The aim here is to find the share of S replaced by N for which ScS (rock salt) has a transverse speed of sound of 3.943 km/s, within 0.100 km/s, using PET-OMAD-S calculations in UPET 0.3.1. Runs are limited to 0, 25, 75 and 100 %, and no intermediate settings are available.

We begin at 100 %, which gives 6.075 km/s. A value that is too high at the outermost setting leaves only one direction for the search. The next run therefore used 75 %, and the value obtained was 5.682 km/s. Since the last step moved toward the target but fell short, the next setting is 25 %, further along. The result is 4.445 km/s. A linear estimate from the last two results places the target near 5 %. We therefore run at 0 %, the closest available setting, and obtain 3.941 km/s. The deviation from the target is now within the tolerance. In all, four runs were made.

The runs described above are listed in the table below in the order in which they were carried out.

| share replaced (%) | transverse speed of sound (km/s) |
|---|---|
| 100 | 6.075 |
| 75 | 5.682 |
| 25 | 4.445 |
| 0 | 3.941 |